### Finding the strain along [010] under uniaxial stress that gives a target density for Pd2Pt2SiGe (Cm)

For Pd2Pt2SiGe (Cm), I searched for the strain along [010] under uniaxial stress that gives a density of 12.398 g/cm³ within 0.004 g/cm³, using PBEsol in the unnamed plane-wave code. Only -2.4, -1.2, 0, +1.2 and +2.4 % can be run, and nothing in between.

A first run at 0 % yields 12.379 g/cm³.

Current result: too low. Stretching a crystal usually lowers its density, so the correction points one way, and -2.4 % is the next run. It gives 12.422 g/cm³.

The last two runs, joined by a straight line, reach the target at roughly -1.1 %. At -1.2 %, the nearest possible setting, the result is 12.400 g/cm³.

This meets the target within the tolerance. Total: three runs.

The full list of runs, in order of execution:

\begin{tabular}{lr}
\hline
strain (\%) & density (g/cm³) \\
\hline
0 & 12.379 \\
-2.4 & 12.422 \\
-1.2 & 12.400 \\
\hline
\end{tabular}